Search over strain along [110] under uniaxial stress for a chosen density of TiNbPb2O6 (P4/mmm)

Calculations with PW91 in VASP are used to find the strain along [110] under uniaxial stress at which TiNbPb2O6 (P4/mmm) has a density of 8.253 g/cm³, within 0.006 g/cm³. The workflow accepts -4.5, -3, -1.5 and 0 % as settings and no others.

The search starts at 0 %, where the result is 8.221 g/cm³. The current value is too low. Since stretching a crystal usually lowers its density, the next run uses −1.5 %, which gives 8.257 g/cm³. The result matches the target 8.253 g/cm³ within the tolerance, so no further runs are needed.